At which strain along [001] under uniaxial stress does the transverse strain of Si7Ge (Pm) reach -0.303 %, within 0.060 %? Tersoff calculations in LAMMPS are used to find out. Runs are available only at -2.4, -1.2, +1.2 and +2.4 %.

At -1.2 %, the starting point, the result is 0.308 %. The current value is too high, and a crystal that is stretched in one direction usually shrinks across it. This points to +2.4 % as the next setting. It gives -0.592 %.

A linear estimate from the last two runs puts the target near +1.2 %. The closest setting available is +1.2 %, and it yields -0.299 %. With -0.299 % at +1.2 %, the target of -0.303 % is reached after three runs.